The goal is a density of states near the Fermi level of 1.1 states/eV per atom, within 0.1 states/eV per atom, and the candidates are 12 crystals that contain titanium. Calculations with PBEsol in Quantum ESPRESSO are done for one candidate at a time. Earlier calculations give the mean nearest-neighbour distance of each candidate, as listed below.

```
candidate           mean nearest-neighbour distance (Å)
Ti4VN5 (Immm)                                    2.0790
ZrTi2 (P6/mmm)                                   2.7845
Ti2O3 (R-3c)                                     1.9997
TiTaCN (R3m)                                     2.1488
BaTi2Sb2S (P4/mmm)                               2.6731
TiOsP (P-62m)                                    2.4424
Ti3NbSi3Ge (Pm)                                  2.5771
Zr2Ti3N5 (I4/mmm)                                2.1279
NaTiO3 (P4mm)                                    1.9595
Ca2TiVO6 (P4/mmm)                                2.0487
Ti4Ni3Ir (P4/mmm)                                2.5805
TiMo2 (P2_1/m)                                   2.6666
```

In earlier results for crystals that contain titanium, the mean nearest-neighbour distance and the density of states near the Fermi level mostly rise together, so that a larger mean nearest-neighbour distance tends to mean a higher density of states near the Fermi level. The candidates are picked with this in mind. A first calculation for Ti4VN5 gives a density of states near the Fermi level of 0.5 states/eV per atom. This is too low, so the next candidate has a larger mean nearest-neighbour distance: BaTi2Sb2S, whose mean nearest-neighbour distance is 2.6731 Å. It gives 0.9 states/eV per atom. Since the value is too low, the next choice is ZrTi2, with a larger mean nearest-neighbour distance of 2.7845 Å. The result is 1.1 states/eV per atom. This crystal meets the requirement, and the search ends here.